Task: find which of 15 crystals of 5 elements has a formation energy of -1.74 eV/atom, within 0.10 eV/atom. The formation energy is calculated for one candidate at a time with PBE in GPAW. The table lists the volume per atom for each candidate, taken from earlier calculations.

| candidate | structure | volume per atom (Å³) |
|---|---|---|
| YScAlInO6 | R3 | 12.0 |
| Ba2ZrHfSO5 | Imma | 16.7 |
| SrZrHfPbO6 | I-4 | 14.2 |
| SnPb4Te3SeS | Imm2 | 32.2 |
| RbK2Cr2AgO8 | P-3m1 | 17.2 |
| BaSrZrSnO6 | I-4 | 14.4 |
| Al3In3SbAs2P3 | P31m | 25.8 |
| RbSrLaWO6 | F-43m | 16.1 |
| Ba2NaLiPd2H6 | P-3m1 | 15.6 |
| CsK3Ag2BiSb | Pm | 38.4 |
| KNaTaNbO6 | F-43m | 12.8 |
| SrMnFeAsO6 | R3 | 12.3 |
| CdHg3Te2SeS | Cm | 32.4 |
| SrCaTiSnO6 | I-4 | 12.6 |
| NaLiTaNbS6 | R3 | 20.8 |

The choice is guided by earlier results for crystals of 5 elements: a larger volume per atom there mostly comes with a higher formation energy. Starting with SrCaTiSnO6, the result is -2.64 eV/atom. The result lies below the target, so the search moves to a larger volume per atom. NaLiTaNbS6, at 20.8 Å³, gives -0.94 eV/atom. The last two results give a linear estimate of about 16.9 Å³ for the volume per atom, so Ba2ZrHfSO5, at 16.7 Å³, is next. It gives -3.00 eV/atom. Linear estimate: volume per atom of about 19.2 Å³. Nearest remaining candidate: RbK2Cr2AgO8 (17.2 Å³), giving -1.78 eV/atom. The search stops here, since this crystal matches -1.74 eV/atom.